The thickness of a film with (100) faces is varied for VCrPt4 (C2/m). The aim is a net spin moment per atom of 0.44 μB, with a tolerance of 0.01 μB. The unnamed code computes each run with PBE. Only the following settings can be computed: 4.2, 8.4, 12.6 and 16.8 Å.

A run at 16.8 Å comes first. It returns 0.38 μB.

An extreme setting was tried first. The value there is too low. Only one direction is left open. Setting 8.4 Å is run next. It yields 0.57 μB.

Between 8.4 Å and 16.8 Å, the value passes the target. So we run at 12.6 Å. This gives 0.44 μB.

This is close enough. The search is complete after three runs.